### Finding a crystal with a chosen density among crystals of space group P3m1

Among 16 crystals of space group P3m1, I want one whose density is 3.97 g/cm³, within 0.40 g/cm³. I run r2SCAN in the unnamed plane-wave code, one candidate after another.

Each candidate with its known mean atomic mass:

```
candidate	mean atomic mass (u)
InCuAu2	143.08
Ga3AlAs4	66.98
Cd2HgSe2S	102.57
AlGaSbP	62.36
MgCdSe2	73.66
Mg2TeS	52.07
TiTa3N2	103.12
Mg8Se3S5	36.98
YGa2BN4	36.90
Ga4AsN3	49.48
Sr3SiSe	73.98
CaTiN2	28.99
Al2InBiAs2	87.93
TaVGe	101.51
SnC7	25.35
Ga2InAs2N	69.69
```

My choice follows earlier results for crystals of space group P3m1, in which the density is mostly higher where the mean atomic mass is higher.

I start with MgCdSe2. Its density comes out at 4.44 g/cm³.

Too high. Moving to a lower mean atomic mass, the next choice is Ga2InAs2N (69.69 u), which yields 5.63 g/cm³.

Ga2InAs2N went the wrong way, contrary to the rule of thumb. The mean atomic mass does not decide everything. The search goes on. As the last value lies above the target, Mg2TeS, with a lower mean atomic mass of 52.07 u, follows. It yields 3.11 g/cm³.

A straight line through the last two results puts the target at a mean atomic mass of about 58.08 u. Of those left, AlGaSbP comes nearest, at 62.36 u. It gives 4.23 g/cm³.

This crystal fits, which ends the search.